The search covers 12 crystals that contain gallium. For each candidate, VASP calculates the effective hole mass with SCAN+rVV10. The target is 0.43 mₑ, with a tolerance of 0.02 mₑ.

Earlier calculations provide the starting data. The table lists the minimum direct gap for each candidate.

| candidate | structure | minimum direct gap (eV) |
|---|---|---|
| AlGaPN | Pmc2_1 | 0.64 |
| MgGaInS4 | R3m | 1.38 |
| AlGaTlP3 | P3m1 | 0.84 |
| AlGaBP3 | P3m1 | 1.38 |
| AlGaIn4N6 | P3m1 | 0.54 |
| GaBN2 | P-4m2 | 3.91 |
| GaBiSO6 | P312 | 2.74 |
| Ga4SbAs2P | P-42m | 0.36 |
| AlGaInP3 | P3m1 | 1.46 |
| GaBiTeO6 | P312 | 2.82 |
| AgGaS2 | P3m1 | 1.46 |
| GaBiSeO6 | P312 | 1.92 |

Earlier results cover crystals that contain gallium. They show that a larger minimum direct gap mostly comes with a larger effective hole mass. The workflow uses this to pick candidates.

MgGaInS4 is calculated first. It gives 1.15 mₑ.

This result is too high. The next candidate therefore has a smaller minimum direct gap. It is Ga4SbAs2P, with a minimum direct gap of 0.36 eV. Its result is 0.08 mₑ.

Fitting a straight line to the last two results gives a minimum direct gap of about 0.69 eV. Of the candidates left, AlGaPN is closest, with 0.64 eV. It yields 0.48 mₑ.

The linear estimate through the last two points is a minimum direct gap of about 0.60 eV. No remaining candidate matches it exactly. AlGaIn4N6 is nearest, at 0.54 eV, and gives 0.22 mₑ.

The interval for the wanted minimum direct gap is now bounded by 0.54 eV and 0.64 eV. This interval follows from the results so far and the search rule. No untried candidate lies inside it, so the search ends here. In total, four runs were made. The nearest value came from AlGaPN, at 0.48 mₑ.